Screening crystals of space group I-4 for a target longitudinal speed of sound

Calculations with PET-OMAD-S+D3(BJ) in UPET are carried out on 11 crystals of space group I-4, one at a time, to find one with a longitudinal speed of sound of 9.54 km/s, within 0.20 km/s. Earlier calculations provide the mean nearest-neighbour distance for every candidate, as summarised in the following table.

| candidate | mean nearest-neighbour distance (Å) |
|---|---|
| AlCuSi2N4 | 1.80 |
| Mg2SiSnN4 | 1.87 |
| GaAg2BTe4 | 2.42 |
| Zn2SiGeAs4 | 2.37 |
| CaMgPb2P4 | 2.58 |
| Si5GeC4 | 1.94 |
| LiAlSi2N4 | 1.79 |
| Zn2SiGeP4 | 2.27 |
| BiPS4 | 2.18 |
| Zn2SiGeSb4 | 2.57 |
| Al5AsP4 | 2.36 |

Previous calculations on crystals of space group I-4 show a tendency for the longitudinal speed of sound to be lower when the mean nearest-neighbour distance is larger. This tendency informs the choice of the next candidate.

The first calculation is carried out for Al5AsP4 and yields a longitudinal speed of sound of 7.14 km/s. As the result is too low, a candidate with a smaller mean nearest-neighbour distance is taken next. For BiPS4 (2.18 Å), the calculation gives 3.80 km/s. Against the expected trend, BiPS4 lies further from the target than before. The mean nearest-neighbour distance evidently does not determine the result alone, and the search proceeds. Since the result falls short of the target, the next candidate should have a smaller mean nearest-neighbour distance. LiAlSi2N4, at 1.79 Å, is selected and yields 10.40 km/s. Fitting a straight line to the last two points gives a mean nearest-neighbour distance of roughly 1.84 Å for the target. Among the candidates left, Mg2SiSnN4, with 1.87 Å, is closest. Its result is 7.40 km/s. The straight line through the two latest results reaches the target at a mean nearest-neighbour distance near 1.81 Å. AlCuSi2N4, whose mean nearest-neighbour distance of 1.80 Å is the closest among those left, gives 9.41 km/s. With this result the search is complete after five runs. The crystal matches 9.54 km/s within the tolerance.